Here the question is which of 12 crystals that contain aluminium reaches a bulk modulus of 148 GPa, within 5 GPa. The candidates are calculated with PET-OMat-S in UPET 0.3.1, one at a time. Earlier calculations already give the formation energy of each candidate, as listed in the table below.

```
candidate	structure	formation energy (eV/atom)
Al5GaAs5P	Pmm2	-0.477
Al6Cu3PtRu2	P4/mmm	-0.539
Al3GaB2Sb6	P31m	0.143
AlWN2	P-3m1	-0.675
TiAl3Co4	Im-3m	-0.579
AlGa5SbAs5	Pm	-0.296
Al2GaTlSb4	P-4m2	-0.060
Al8Pt7Ru	Pm-3m	-0.925
Al3NiRhRu	P4mm	-0.820
Sc3Al3In2N8	Pm	-1.111
Al2NiCu	P-6m2	-0.313
Ti6CrAlC4	P-6m2	-0.655
```

The choice is guided by earlier results for crystals that contain aluminium. In these, a higher formation energy mostly comes with a lower bulk modulus.

The first candidate is Al2NiCu, with a bulk modulus of 123 GPa.

That is too low, so the next candidate should have a lower formation energy: Al5GaAs5P, at -0.477 eV/atom. It gives 68 GPa.

Contrary to the rule of thumb, Al5GaAs5P takes us further from the target. This shows that the formation energy is not the only thing that matters, and we go on. As the value falls short of the target, a crystal with a lower formation energy is chosen next. This is Al3NiRhRu, at -0.820 eV/atom, and the result is 179 GPa.

A linear estimate from the two most recent results suggests a formation energy of roughly -0.724 eV/atom. The closest candidate left is AlWN2, at -0.675 eV/atom, which yields 309 GPa.

The result for AlWN2 moved away from the target, against the rule of thumb. So the formation energy is not all that counts. The search continues. Since the result lies above the target, we turn to a crystal with a higher formation energy, namely Al6Cu3PtRu2 (-0.539 eV/atom), which yields 150 GPa.

This crystal therefore meets the target, and the search stops after five runs.